Among 10 crystals of four elements, I looked for one with a maximum zone-centre phonon frequency without LO shift of 310.17 cm⁻¹, give or take 10.00 cm⁻¹. Each candidate was calculated separately with PBEsol in the unnamed plane-wave code.

Here is the bulk modulus for each candidate, taken from earlier calculations:

| candidate | bulk modulus (GPa) |
|---|---|
| AlGa3PN3 (Cm) | 147.8 |
| TaNbVN3 (P-6) | 304.5 |
| Ti3Mo3P4C2 (P-3m1) | 214.2 |
| Y2ScAlO6 (R3) | 168.6 |
| Sc3Al2InN6 (C2/m) | 211.8 |
| Sc2GaIn2N5 (Cm) | 196.2 |
| AlGaInN3 (Cm) | 172.4 |
| CaGaAsO (P6_3mc) | 67.5 |
| AlCu2AgTe4 (I-42m) | 58.0 |
| AlIn2As2P (Cm) | 64.8 |

What helps here is that, in earlier results for crystals of four elements, a higher bulk modulus has mostly come with a higher maximum zone-centre phonon frequency without LO shift. So the bulk modulus can guide which one to check.

I started with AlGa3PN3, which gives 591.96 cm⁻¹.

That's above the target. Next is AlCu2AgTe4, whose bulk modulus is lower at 58.0 GPa, and it gives 304.15 cm⁻¹.

This crystal fits 310.17 cm⁻¹, which means the search is over after two runs.